Picking one of the crystals of three elements by its band gap

The search runs over 12 crystals of three elements. The target band gap is 3.74 eV, within 0.10 eV. One candidate at a time gets a revPBE+D3(BJ) calculation in GPAW 26.7.0. The structures were relaxed beforehand. That was done with PBEsol. We do know the mean atomic mass of every candidate. The table lists it:

| candidate | mean atomic mass (u) |
|---|---|
| HgCdSe2 (P3m1) | 117.74 |
| ZnPbSe2 (R-3m) | 107.63 |
| GaAu4Pb (R3) | 177.47 |
| Al5InAs6 (Cm) | 58.27 |
| GeSnO4 (Pmn2_1) | 42.56 |
| MgZnO2 (P3m1) | 30.42 |
| AlInO3 (R3c) | 37.96 |
| ZnSiO3 (Ibam) | 28.29 |
| Si2GeN4 (P2_1/m) | 26.40 |
| Ca2AgSn (Amm2) | 76.68 |
| Al2GaN3 (Cmc2_1) | 27.62 |
| K4TeO5 (P-1) | 36.40 |

Here is a rule of thumb for crystals of three elements. When the mean atomic mass is higher, the band gap is mostly smaller. Earlier results support this, and we use it to choose. Take GeSnO4 first. It gives 1.10 eV. Below target. We go to Si2GeN4, with its lower mean atomic mass of 26.40 u, and get 3.71 eV. This meets 3.74 eV within the tolerance. So the search has found its crystal.